**Finding the strain along [100] under uniaxial stress that gives Al3InAs2P2 (Pmm2) a chosen uniaxial stress**

Calculations with PBE in VASP 6.6.1 are used to find the strain along [100] under uniaxial stress at which the uniaxial stress of Al3InAs2P2 (Pmm2) comes to 1.24 GPa, within 0.20 GPa. Calculations can be run only at the settings -1.6, -0.8, +0.8 and +1.6 %, so the answer has to be taken from among these values.

At -0.8 %, the first run yields -0.84 GPa.

Here the value is too low, and more stretching needs more tensile stress. This points to +1.6 % as the next setting, which yields 1.60 GPa.

The target falls between the values at -0.8 % and +1.6 %. A run at +0.8 %, between the two, gives 0.81 GPa.

Between +0.8 % and +1.6 %, two neighbouring settings, the result passes the target of 1.24 GPa, yet neither run lands within the tolerance. The best available setting is +1.6 %, which gives 1.60 GPa. Joining the two results with a straight line suggests about +1.24 %.